Calculations with PBEsol+DMFT in w2dynamics are used to find which of 9 crystals of two elements reaches a quasiparticle mass enhancement of 3.7, within 0.1. We go through the candidates one by one. The atomic positions and cell shapes had already been relaxed with r2SCAN. The present calculations start from those structures. DMFT describes the paramagnet at 600 K.

Before we begin, it helps to see what is known. Earlier calculations give the following maximum lasting d-shell moments for the candidates.

| candidate | structure | max. lasting moment of a d shell (μB) |
|---|---|---|
| NiPt4 | I4/m | 0.428 |
| Al3Fe4 | I4/mmm | 1.557 |
| VNi3 | I4/mmm | 0.250 |
| TiAl5 | R-3c | 0.339 |
| NbSi | Cmcm | 0.087 |
| Pt2Mo | Immm | 0.126 |
| FeSn | P6/mmm | 1.579 |
| NbS | I4_1md | 0.097 |
| TiW3 | Fm-3m | 0.118 |

Among crystals of two elements, a larger maximum lasting d-shell moment has mostly gone with a larger quasiparticle mass enhancement in earlier results. This helps us decide which candidate to try.

1. The search opens with VNi3, whose quasiparticle mass enhancement turns out to be 1.4.
2. That is too low, so next we pick a crystal with a larger maximum lasting d-shell moment: Al3Fe4, at 1.557 μB. It gives 3.7.

This is within the tolerance of the target, so this crystal is the one we were looking for.